# Tuning the in-plane Young's modulus of BN (single layer) through the share of B replaced by Al

We vary the share of B replaced by Al for BN (single layer). The goal is an in-plane Young's modulus of 146.29 N/m, within 5.00 N/m. The calculations use PBE in VASP. The calculations can be done only at 0, 25, 50, 75 and 100 %.

We begin with 100 %. This gives 114.13 N/m. The first run sits at one end of the available settings. Its value is too low. Settings on one side remain to be tried. Next comes 75 %, with a result of 135.66 N/m. The last step went the right way but not far enough. So we go further, to 50 %. It gives 148.69 N/m. This value is close enough to the target. No further runs are needed.